Which of 9 crystals of two elements has a density of 6.31 g/cm³, within 0.20 g/cm³? We answer this one candidate at a time. Each calculation uses PBE+D3(BJ) in CP2K 2026.2.

We already know the mean atomic mass of every candidate. The table lists these values.

| candidate | structure | mean atomic mass (u) |
|---|---|---|
| BaSn3 | P6_3/mmc | 123.4 |
| ZnTe | P6_3mc | 96.5 |
| HgBr | I4_1/amd | 140.2 |
| AgTe | zinc blende | 117.7 |
| MgS | rock salt | 28.2 |
| SrAl4 | I4/mmm | 39.1 |
| Li2Se | antifluorite | 31.0 |
| Bi3Sb5 | R3m | 154.5 |
| CdSe | rock salt | 95.7 |

We limit the rule to crystals of two elements. For these, earlier results show that a higher mean atomic mass mostly means a higher density. The next candidate is chosen accordingly.

The search begins with Bi3Sb5. It gives 7.95 g/cm³. The result lies above the target. So we move to a lower mean atomic mass. AgTe, with 117.7 u, gives 6.33 g/cm³. This crystal fits. The search is complete after two runs.